In this protocol the Young's modulus of 10 crystals that contain nitrogen is calculated one crystal after the other with PET-OMAD-S in UPET until one of them reaches 436.88 GPa within 10.00 GPa.

Values of the formation energy from earlier calculations are available for all candidates and are listed below.

```
candidate,structure,formation energy (eV/atom)
In6PN5,P31m,0.0050
NbAlWN3,P-62m,-0.8848
HfNbV2N4,P-6m2,-1.3734
InBSbN,P3m1,0.0957
Y9ScIn2N12,C2/m,-1.5490
Ta5VN6,Cm,-1.2763
ZrTa2Nb2N5,I4/mmm,-1.3111
Ti3AlN4,Pm-3m,-1.7262
InN,zinc blende,-0.0071
Hf3Si3N8,R-3m,-1.2097
```

Earlier results for crystals that contain nitrogen show that those with a higher formation energy mostly have a lower Young's modulus, and this guides the choice of the next candidate.

The search starts with NbAlWN3, whose Young's modulus is calculated to be 367.57 GPa.

Because the last result is too low, we move to Ta5VN6, whose formation energy of −1.2763 eV/atom is lower. The calculation yields 437.86 GPa.

The crystal therefore matches the target within the tolerance and is the one the search was looking for.